How to search crystals of space group I4/mcm for a target lattice parameter a

Our goal is a crystal with a lattice parameter a of 7.6975 Å, within 0.0700 Å, chosen from 11 crystals of space group I4/mcm. The calculations use LAK in VASP, and we run them for one candidate at a time. Before we start, it helps to look at the known mean atomic mass of each candidate, listed below.

```
candidate,mean atomic mass (u)
Zr2Ni,80.38
SrBe2N2,26.73
CaBe2N2,17.22
BaPbO3,78.51
MgPbSe2,97.36
KHBr2,49.98
SrPbO3,68.56
CaPbO3,59.05
BaBe2N2,36.67
Zr2Ga,84.06
KHF2,19.53
```

Earlier calculations on crystals of space group I4/mcm show a trend that guides our choice: crystals of this kind with a higher mean atomic mass mostly have a larger lattice parameter a.

First we take SrPbO3, for which the lattice parameter a is 5.9138 Å. Since the value is too low, a crystal with a higher mean atomic mass is chosen next. This is MgPbSe2, with 97.36 u, and it gives 7.7314 Å. We can stop here: this crystal meets the target of 7.6975 Å.